## Search among crystals that contain oxygen by effective hole mass

Sought is the one among 13 crystals that contain oxygen whose effective hole mass equals 0.822 mₑ within 0.050 mₑ. Each candidate is calculated in turn with r2SCAN+D4 using the unnamed plane-wave code. Listed below is the band gap for each candidate, as found in earlier calculations.

```
candidate           band gap (eV)
Zn2AlAgS2O2 (Fmm2)           0.63
CsS2O6 (R-3m)                1.25
Ba4Cu2Se3O3 (Cm)             0.37
Zn2AlAgSO3 (Cm)              1.02
Ag2SO4 (Fddd)                1.70
Na2TlAgO2 (I4mm)             0.81
AlIn3O6 (Cm)                 1.84
Zn2GaNO2 (Cmc2_1)            1.60
Na2Al3AgO6 (C2/m)            2.86
BaCaO4 (P2_1/c)              3.47
MgO (wurtzite)               4.25
H3Se2C4NO (P-1)              0.86
Ba2Sr2P2O (I4/mmm)           0.92
```

Since earlier results for crystals that contain oxygen show a larger effective hole mass mostly where the band gap is larger, the candidates are chosen with this in mind. For Na2Al3AgO6, the first candidate, the result is 1.083 mₑ. Since the result is too high, the next candidate has a smaller band gap. AlIn3O6, with 1.84 eV, gives 1.492 mₑ. For AlIn3O6, the value moved the wrong way despite the band gap, which shows that the band gap does not decide everything. The search continues from here. Since the result is too high, the next candidate has a smaller band gap. Zn2AlAgS2O2, with 0.63 eV, gives 0.685 mₑ. According to a straight line through the last two results, the target corresponds to a band gap near 0.84 eV. H3Se2C4NO, whose band gap of 0.86 eV is closest among those left, yields 0.524 mₑ. Against the rule of thumb, H3Se2C4NO moved the result away from the target. Clearly the band gap is not the only factor, and the search goes on. For CsS2O6, chosen for its larger band gap of 1.25 eV after a result that was too low, the calculation gives 0.817 mₑ. With this crystal found, the search is complete after five runs.